The task is to find which of 12 films that contain magnesium has a net spin moment per atom of 0.498 μB, to within 0.020 μB. We work through the candidates one by one. The calculations use PBEsol in GPAW 26.7.0.

The table below lists the mean nearest-neighbour distance of each candidate. These values come from earlier calculations.

```
candidate            crystal structure                     film  mean nearest-neighbour distance (Å)
MgFeF4(010)                       Cmmm                    3.4 Å                                1.966
LaMgTi2(111)                         –   9 Å, Ti at the surface                                2.940
Mg3Ni2O5(001)                        –  10 Å, Ni at the surface                                2.069
Mg3Zn5Ni2O10(11-20)                  –   8 Å, Ni at the surface                                2.015
MgCoF4(010)                       Cmmm                    6.6 Å                                1.954
MgMn2AlGe2(001)                      –  12 Å, Mg at the surface                                2.547
Mg2ZnFeO4(110)                       –   8 Å, Fe at the surface                                2.112
MgMn2ZnGe2(100)                      –   8 Å, Zn at the surface                                2.515
MgMn2GaGe2(100)                      –   8 Å, Ga at the surface                                2.528
MgMnGe(100)                          –   8 Å, Mg at the surface                                2.527
Mg5Zn3Cu2O10(11-20)                  –   8 Å, Cu at the surface                                1.907
MgMn2InGe2(100)                      –   8 Å, In at the surface                                2.552
```

Earlier results for films that contain magnesium show a trend. Those with a larger mean nearest-neighbour distance mostly have a larger net spin moment per atom. I used this to choose the next candidate.

The search begins with Mg3Ni2O5(001). Its net spin moment per atom is 0.336 μB. This is too low. So we pick a crystal with a larger mean nearest-neighbour distance: Mg2ZnFeO4(110), with 2.112 Å. It gives 0.491 μB. This is within the tolerance of the target. So this is the crystal we were looking for.